# A crystal with a prescribed minimum direct gap from among crystals of three elements

Among 14 crystals of three elements, I looked for one with a minimum direct gap of 4.64 eV within 0.10 eV, calculating the minimum direct gap with G0W0@r2SCAN in VASP for one candidate at a time. I took the crystal structures from earlier relaxations performed with r2SCAN+D3(BJ). The mean atomic mass of each candidate is already known and is listed in the table below.

| candidate | mean atomic mass (u) |
|---|---|
| Hf3SeS5 (R3) | 86.08 |
| AlIn7S8 (Cm) | 67.95 |
| WMoS4 (Cm) | 68.01 |
| H2C7O6 (P-1) | 12.14 |
| AlPS4 (I222) | 31.03 |
| Zr3SeS5 (R3) | 56.99 |
| Al2TeSe (R3m) | 65.13 |
| Ga2TeSe (P-3m1) | 86.50 |
| AlIn7Te8 (Cm) | 115.72 |
| In2TeSe (P-3m1) | 109.05 |
| Sn3SeS5 (R3) | 66.16 |
| Al2TeSe (P-3m1) | 65.13 |
| BPS4 (I222) | 28.34 |
| In2TeSe (R3m) | 109.05 |

Among crystals of three elements, a higher mean atomic mass has in earlier calculations mostly gone together with a smaller minimum direct gap, and I relied on this to choose the next candidate. I started the search with Al2TeSe (P-3m1), whose minimum direct gap came out as 2.66 eV. That is too low. Moving to a lower mean atomic mass, I calculated H2C7O6, whose mean atomic mass is 12.14 u, and found 4.70 eV. This crystal is therefore the one I was looking for.